Screening crystals that contain oxygen for a chosen mean nearest-neighbour distance

I looked for a crystal among 11 crystals that contain oxygen whose mean nearest-neighbour distance is 2.2194 Å to within 0.0100 Å, computing one at a time with LAK in VASP. Known mean atomic mass of each candidate:

```
candidate                  mean atomic mass (u)
SnO2 (fluorite)                            50.2
La2ScInO6 (Fm-3m)                          53.4
SrSb2O6 (P-31m)                            47.5
CaCO3 (R-3c)                               20.0
Li4GeO4 (Cmcm)                             18.3
BaCaTi2O6 (Cmcm)                           36.9
BaTaO3 (cubic perovskite)                  73.3
SrTi2PbO6 (P4/mmm)                         48.7
ZrTiGe2O6 (Fm-3m)                          38.0
TaAlO4 (Cmmm)                              45.3
Sr2CuWO6 (I4/m)                            51.9
```

Earlier results for crystals that contain oxygen show that a higher mean atomic mass mostly goes with a larger mean nearest-neighbour distance, which guides the choice here.

1. First up: Sr2CuWO6, giving 2.0829 Å.
2. As the value fell short of the target, La2ScInO6, whose mean atomic mass is higher at 53.4 u, was calculated next and gave 2.2239 Å.

So this one matches 2.2194 Å, and the search ends here.